Calculations with PBE in GPAW determine the share of Cu replaced by Pd that brings the distance to the site's neighbours of Be2Cu (cubic Laves) to 2.525 Å within 0.002 Å. Calculations can be run at 0, 6.25, 12.5 and 25 % and at no other settings.

At 6.25 %: 2.546 Å.
The value is too high, and the direction is not yet known. A second run at 12.5 % gives 2.549 Å.
Wrong way. Run at 0 % on the opposite side gives 2.524 Å.
That matches 2.525 Å within tolerance, and the search stops here, after three runs.